This search finds the thickness of a film with (111) faces that brings the minimum direct gap of Cs2GeCl6 (Fm-3m) to 2.54 eV, with a tolerance of 0.02 eV. All runs were done with PBE in VASP. Before these calculations, all structures had been relaxed with LDA. Keep in mind that the calculations are available at 5.7, 11.4, 17.1 and 22.8 Å and at no other settings.

We start at 17.1 Å. This gives 2.25 eV.
That is too low, and a single run does not tell us which way to move. A second run at 5.7 Å gives 2.54 eV.
This is acceptably close to the target of 2.54 eV, so the search is complete.